Tuning the minimum direct gap of SiGe (zinc blende) through the thickness of a hydrogen-capped film with (110) faces

The target is a minimum direct gap of 0.898 eV for SiGe (zinc blende). A deviation of up to 0.040 eV is acceptable. We change the thickness of a hydrogen-capped film with (110) faces and calculate with PBEsol in GPAW 26.7.0. Only the following settings can be chosen for a run: 3.9, 7.8, 11.7 and 15.7 Å.

At 7.8 Å, the first calculation yields 1.144 eV. We are too high. A single run cannot show the right direction. The second run, at 11.7 Å, gives 0.884 eV. We have hit the target within the tolerance. The search is over.